The task is to find the biaxial strain in the (110) plane at which Ba2TiSnO6 (P4/mmm) has a band gap of 2.584 eV, within 0.020 eV, using PBEsol in CP2K 2026.2. Before these calculations, the structures had been relaxed with r2SCAN. Calculations are available only at the following settings: -2, -1, 0, +1 and +2 %.

Starting at 0 %, the value comes out as 2.385 eV.

A second run is needed to find the direction, since the value is too low. At -2 % it gives 2.572 eV. The result meets the target of 2.584 eV within the tolerance, so no further run is needed. The search took two runs.